**Pressure as a handle on the minimum direct gap of KLaHf2O6 (Amm2)**

For KLaHf2O6 (Amm2), the task is to tune the pressure until the minimum direct gap is 3.666 eV to within 0.007 eV. The calculations were done with PBEsol in GPAW 26.7.0. Only 0, 2, 4 and 8 GPa are available as settings for the runs, so intermediate values can't be checked directly.

Starting at 0 GPa, the result is 3.680 eV. That first value was too high, and because it came from the setting at the edge of the range, there's just one direction left to try. 2 GPa came next and gave 3.647 eV. No setting hits the target here. 0 GPa and 2 GPa are neighbours, and 3.666 eV lies between their results, but neither lands within the tolerance. The closest is 0 GPa, with 3.680 eV. A straight line between the two results reaches 3.666 eV at about 0.8 GPa.